For TiAl (P4/mmm), we look for the pressure that brings the volume per atom to 14.474 Å³, allowing a tolerance of 0.040 Å³. Each run is a calculation with LDA in Quantum ESPRESSO 7.5. The calculations are limited to a fixed set of settings, namely 0, 2, 4, 6 and 8 GPa, and no values in between are available.

At 4 GPa, the starting point, the result is 14.850 Å³. The value so far is too high. Since pressure lowers the volume per atom, the next setting should lie on the side this indicates, and so we take 8 GPa, which gives 14.460 Å³.

This is within the tolerance, and the search is complete after two runs. An interpolation between the runs places exactly 14.474 Å³ at roughly 7.86 GPa.